## Candidate crystals that contain gold for a prescribed formation energy

Among 10 crystals that contain gold, the aim is to find one with a formation energy of -0.21 eV/atom, within 0.01 eV/atom. The formation energy is calculated with PBEsol in the unnamed code, one candidate at a time. The candidates and their known mean atomic masses are listed below.

| candidate | structure | mean atomic mass (u) |
|---|---|---|
| AlInAu6 | P4/mmm | 165 |
| InAu2Sn | P-3m1 | 157 |
| InAu2 | I4/mmm | 170 |
| BaAu5 | P6/mmm | 187 |
| Ti2AlAuO6 | P4/mmm | 42 |
| AgAu2 | I4/mmm | 167 |
| CuAuPd4Sn2 | Pmmm | 115 |
| Ti3Au | Pm-3n | 85 |
| AuSn | NiAs type | 158 |
| Au5Sn | R32 | 184 |

Among crystals that contain gold, the mean atomic mass and the formation energy mostly rise together, according to earlier results. The search uses this relation.

The calculation begins with AlInAu6 and yields -0.17 eV/atom.

Since the result is too high, a candidate with a lower mean atomic mass is chosen. AuSn has a mean atomic mass of 158 u and gives -0.21 eV/atom.

This crystal meets the target of -0.21 eV/atom within the tolerance. Two runs were needed in total.